**Screening crystals of space group Ima2 for a wanted mean nearest-neighbour distance**

Which of these 14 crystals of space group Ima2 has a mean nearest-neighbour distance of 2.0966 Å, to within 0.0400 Å? We work through them one at a time with PBEsol in VASP. The table below lists the mean atomic mass of each candidate, which is already known.

```
candidate   mean atomic mass (u)
CdHgS2                        94
Al3GaSbAs3                    62
TiSnN2                        49
Ta3CN2                        97
In2TeS                        97
FeGePb                       112
SiO2                          20
FeSiPb                        97
SrTaP2I                       91
HfWSi                        130
GeO2                          35
CO2                           15
ZnBeTeSe                      70
NbAgSO2                       53
```

Earlier results for crystals of space group Ima2 show that those with a higher mean atomic mass mostly have a larger mean nearest-neighbour distance. We use this to guide the choice among the candidates.

First up is ZnBeTeSe, with a result of 2.3577 Å. To bring the value down we choose a lower mean atomic mass: TiSnN2 has 49 u and gives 1.9960 Å. Drawing a straight line through the last two points, we expect the target near a mean atomic mass of 55 u. So we take NbAgSO2 (53 u) and get 2.0704 Å. That is within the tolerance, so this is the crystal we were looking for.